The question addressed is at which biaxial strain in the (100) plane the minimum direct gap of Ta3VO10 (Pm) reaches 1.60 eV, within 0.02 eV. This is answered by PBEsol calculations in GPAW 26.7.0. Only the settings -1.5, -0.75, 0, +0.75 and +1.5 % are available for the runs.

A first run was made at 0 %, giving 1.49 eV. This value is too low, and from a single run the direction of the correction cannot be told, so a second run was made at +0.75 %. It gave 1.42 eV.

Drawing a straight line through the last two results gives about -1.18 % for the target. At -1.5 %, the nearest setting available, 1.65 eV was found. A linear estimate from the last two runs places the target near -1.01 %. The closest available setting is -0.75 %, where 1.57 eV was obtained. No available setting meets the tolerance. The results for the neighbouring settings -1.5 % and -0.75 % enclose the target of 1.60 eV, and the closer of the two is obtained with -0.75 %, at 1.57 eV. Linear interpolation between them places the target at about -1.03 %.